Among 15 crystals of three elements, which has a minimum direct gap of 1.999 eV, within 0.070 eV? We calculate the minimum direct gap for one candidate after another with r2SCAN+rVV10 in VASP. These calculations start from structures relaxed with rev-vdW-DF2. For all candidates, the mean atomic mass is available beforehand:

| candidate | mean atomic mass (u) |
|---|---|
| MnBiS3 (C2/m) | 72.02 |
| HfWO5 (Pmc2_1) | 63.19 |
| AlBN2 (Pmma) | 16.45 |
| GeSnS2 (Pmn2_1) | 63.86 |
| WMo3Te8 (Imm2) | 124.37 |
| InB2N3 (P6_3/mcm) | 29.74 |
| GePb3O4 (Cm) | 94.78 |
| WMoSe4 (Cc) | 99.28 |
| Al2PN (P-6m2) | 24.74 |
| Sn3Se5S (P3m1) | 87.01 |
| Mo2TeSe3 (P3m1) | 92.74 |
| Ga2SeS (P-6m2) | 62.62 |
| CrWO6 (P2_1/m) | 41.48 |
| Mo2TeS3 (Pmn2_1) | 69.28 |
| Ge3SnCl8 (P-6m2) | 51.68 |

For crystals of three elements, earlier results indicate that the minimum direct gap is mostly smaller where the mean atomic mass is higher. The choice of candidates follows this trend.

1. Start with GeSnS2. The result is 1.299 eV.
2. This is too low, so a crystal with a lower mean atomic mass is tried next: InB2N3, whose mean atomic mass is 29.74 u. It gives 2.647 eV.
3. A linear estimate based on the last two runs points to a mean atomic mass of about 46.14 u. CrWO6, at 41.48 u, is the nearest remaining choice and gives 1.671 eV.

After three runs, the interval for mean atomic mass has narrowed to 29.74 u to 41.48 u. This follows from the results and from the rule used to choose each candidate. Since no untried candidate lies in the interval, no further run is made. The closest value found was 1.671 eV, obtained for CrWO6.